Among 13 crystals that contain manganese, the aim was to find one with an effective electron mass of 2.33 mₑ, within 0.09 mₑ. Each candidate was calculated separately with PBEsol in VASP 6.6.1. For each candidate, the band gap was known from earlier calculations. The values were as follows.

| candidate | structure | band gap (eV) |
|---|---|---|
| Mg2MnS3 | I-4m2 | 1.865 |
| MnCdS2 | R3m | 0.337 |
| ZrMn2GeO6 | R3 | 1.371 |
| MnO | R-3m | 0.888 |
| MnSe2O6 | P2_1/c | 1.272 |
| Sr3Mn2O8 | R-3m | 0.908 |
| La2Mn2O7 | Fd-3m | 0.768 |
| Cs2MnH3F3 | Fmm2 | 1.505 |
| La2MnCdO6 | R-3 | 1.834 |
| MnCdCu4Si2Se8 | Pm | 0.500 |
| Mg3MnO4 | Pm-3m | 1.108 |
| Ba3Mn2O8 | R-3m | 0.968 |
| BaMnO3 | R3m | 1.291 |

Earlier results showed a trend for crystals that contain manganese: those with a larger band gap mostly had a larger effective electron mass. This guided which candidate was tried.

The first candidate was MnO, with a calculated effective electron mass of 0.32 mₑ.

The value was too low. The next candidate therefore had a larger band gap: Mg2MnS3, with 1.865 eV, which gave 2.27 mₑ.

This identified the crystal that had been sought, so no more candidates were checked.